Which of 9 crystals of four elements has a band gap of 3.0 eV, within 0.1 eV? We calculate the band gap one candidate at a time with rSCAN in Quantum ESPRESSO. We relax the crystal structures with PBEsol before these calculations.

For every candidate, the mean atomic mass is known in advance. The table lists it.

\begin{tabular}{lr}
\hline
candidate & mean atomic mass (u) \\
\hline
Rb3TaNb2O9 (Cm) & 51 \\
Nb3Pt4WSi4 (Pm) & 113 \\
YNbSN2 (P-6m2) & 48 \\
Na3LiZn2S4 (Imm2) & 33 \\
Ti2TaVSi4 (Pmmm) & 55 \\
KLaTi2O6 (Fm-3m) & 37 \\
TiIr4RuW2 (Pmm2) & 161 \\
KLiTa2O6 (R32) & 50 \\
Li2TiMoO6 (R3) & 25 \\
\hline
\end{tabular}

The choice follows a trend from earlier results for crystals of four elements: where the mean atomic mass is higher, the band gap is mostly smaller. Our first calculation, for Rb3TaNb2O9, yields a band gap of 2.5 eV. Too low. We therefore turn to Na3LiZn2S4, whose mean atomic mass is lower at 33 u, and obtain 2.0 eV. The result for Na3LiZn2S4 moves away from the target, against the rule of thumb, so mean atomic mass does not decide everything. We continue the search. To bring the value up, we take Li2TiMoO6, a crystal with a lower mean atomic mass of 25 u. The result is 3.0 eV. This crystal is the one the search looks for, so it ends here.